The question is which of 10 crystals that contain strontium has a Debye temperature equal to 185.4 K to within 20.0 K. Candidates are calculated one after another with PBEsol, using the unnamed code. For each candidate, the volume per atom from earlier calculations is as follows.

```
candidate	volume per atom (Å³)
Sr2HfTiO6 (P4/mmm)	12.81
Sr2MnPbO6 (P-3m1)	14.72
BaNa4SrCd2Sb4 (Pm)	29.58
Sr3TaAl3Si2O14 (P321)	12.67
SrCaTi2O6 (P4/mmm)	11.56
BaSrRh4Ge4 (C2/m)	19.39
SrAl3Ge3Pb2H3 (R3)	18.69
BaSr2Ti3O9 (P-3m1)	12.03
Sr6Li2SbAsO12 (R-3)	13.37
SrTaNO2 (Pmc2_1)	13.08
```

For crystals that contain strontium, earlier results indicate that volume per atom and Debye temperature mostly move in opposite directions: a larger volume per atom goes with a lower Debye temperature. This relation is used to select candidates. Run 1, SrTaNO2: 482.1 K. To lower the result, BaSrRh4Ge4 is chosen, whose volume per atom is larger (19.39 Å³). Its value is 322.3 K. The value is too high. BaNa4SrCd2Sb4, with its larger volume per atom of 29.58 Å³, is calculated next and yields 187.5 K. The value lies within the tolerance around the target of 185.4 K, so this crystal is the one sought.